Finding the pressure that gives ScAlGa2N4 (P-42m) a wanted mean nearest-neighbour distance

For ScAlGa2N4 (P-42m), we look for the pressure that brings the mean nearest-neighbour distance to 1.9379 Å, within 0.0030 Å. Each setting is calculated with SevenNet-0, using SevenNet 0.13.0. Possible runs are restricted to the settings 0, 4, 8, 12 and 16 GPa.

We start at 8 GPa and obtain 1.9293 Å. The value so far is too low. Since pressure usually brings the atoms closer together, the next setting should lie on the side that corrects this, so the next run uses 0 GPa. It gives 1.9578 Å. Drawing a straight line through the last two points puts the target near 5.6 GPa. We run at 4 GPa, the closest setting, and get 1.9429 Å. The best that the available settings offer is 4 GPa, with 1.9429 Å, and that is still outside the tolerance. The target 1.9379 Å lies between the results for the neighbouring settings 4 GPa and 8 GPa. A straight line through those two results crosses the target at about 5.5 GPa.

The table below lists all runs described above, in the order in which they were made.

| pressure (GPa) | mean nearest-neighbour distance (Å) |
|---|---|
| 8 | 1.9293 |
| 0 | 1.9578 |
| 4 | 1.9429 |